The question here is at which biaxial strain in the (11-20) plane the volume per atom of W2MoO9 (P-3m1) reaches 13.54 Å³, within 0.03 Å³. We answer it with PBEsol calculations in VASP 6.6.1. We were able to run the calculations at -1.2, 0, +1.2 and +2.4 %, and at no other settings.

The initial setting is +1.2 %, and it gives 13.94 Å³. With the value too high, the choice of the next setting follows from the fact that stretching a crystal usually gives it more volume. Accordingly, 0 % is tried next, and it yields 13.74 Å³. From a straight line through the latest two values, the target falls at roughly -1.2 %. Running the nearest setting, -1.2 %, gives 13.54 Å³. Since this matches the target of 13.54 Å³ within the tolerance, no further runs are needed.